Finding the strain along a shortest lattice vector under uniaxial stress at which MnI2 (single layer) reaches a target band gap

The goal is a band gap of 1.27 eV for MnI2 (single layer), within 0.01 eV, by adjusting the strain along a shortest lattice vector under uniaxial stress. The runs below were done with PBEsol in GPAW. Only the following settings can be run: -2, -1, 0, +1 and +2 %.

A first run at 0 % comes out at 1.16 eV. The result falls short of the target, but one point gives no direction. A run at +1 % gives 1.22 eV.

Fitting a straight line to the last two runs gives roughly +1.8 %. Taking the nearest available setting, +2 %, the result is 1.27 eV. This result is close enough to 1.27 eV, and the search ends after three runs.